It was to be found at which pressure the mean nearest-neighbour distance of HfVSi4 (Amm2) comes to 2.4914 Å, within 0.0040 Å. For this, calculations were run with PBE in the unnamed plane-wave code. The answer has to be looked for among 0, 5, 10 and 20 GPa, since runs are possible at these settings only.

At 0 GPa, the first run gave 2.5206 Å. Because the result so far was too high and pressure usually brings the atoms closer together, 5 GPa was chosen next. It gave 2.4998 Å.

The last step went the right way but not far enough, so 10 GPa, further on, was run next. It gave 2.4818 Å. Neither 5 GPa nor 10 GPa gives a result within the tolerance, although the target of 2.4914 Å lies between their results and no available setting lies between them. The closest value, 2.4998 Å, was obtained with 5 GPa. The target would be reached at about 7.3 GPa on a straight line between the two.